The task is to find the pressure that gives CuAg2Sn (P3m1) a lattice parameter a of 2.964 Å, to within 0.008 Å. The runs use r2SCAN in VASP. Calculations are available only at the following settings: 0, 5, 10 and 20 GPa.

A first calculation at 0 GPa yields 3.066 Å.

The value so far is too high. Since pressure usually shortens the lattice parameters, the next run moves to 10 GPa, which gives 2.961 Å. With 2.961 Å at 10 GPa, the target of 2.964 Å is met. The search took two runs.